At which strain along [001] under uniaxial stress does the uniaxial stress of HfTi7O16 (P1) reach 3.5 GPa, within 0.3 GPa? We answer this with PET-MAD-S 1.6 calculations in UPET. Keep in mind that runs can be done at -2, -1, +1 and +2 % and nowhere in between.

The first run, at -1 %, gives -1.7 GPa. The current value is too low. Since more stretching needs more tensile stress, we choose +2 %, and the result is 3.3 GPa. That is close enough to the target of 3.5 GPa, and we are done after two runs.